Exercise: adjusting the biaxial strain in the (111) plane to set the strain normal to the plane of Pd (fcc)

We look for the biaxial strain in the (111) plane that brings the strain normal to the plane of Pd (fcc) to 1.4 %, with a tolerance of 0.1 %, using PBEsol calculations in SIESTA 5.4.2. Calculations are possible at -1.5, -0.75, +0.75 and +1.5 %, but not at any setting in between.

The first calculation is made at +0.75 % and gives -0.7 %. The current value is too low, and a crystal that is stretched in a plane usually gets thinner across it. This points towards -1.5 %, where the result is 1.4 %. As this falls within the tolerance, we stop the search, having made two runs in total.